Using UPET 0.3.1 with PET-MAD-S 1.6+D3(BJ), we search for the biaxial strain in the (100) plane at which In3TeSeS (Cm) has a density of 5.11 g/cm³, to within 0.01 g/cm³. Runs can be done at -1, 0, +1 and +2 %, but not at any setting in between or beyond.

At 0 %, the first result is 5.26 g/cm³. Physics helps here: stretching a crystal usually lowers its density. As the current value is too high, we move to +1 %. The result is 5.19 g/cm³.

From a straight line through the two latest results, the target should be reached at about +2.1 %. Running at +2 %, the nearest option, gives 5.11 g/cm³. This run at +2 %, with 5.11 g/cm³, is close enough to 5.11 g/cm³, and the search ends here after three runs.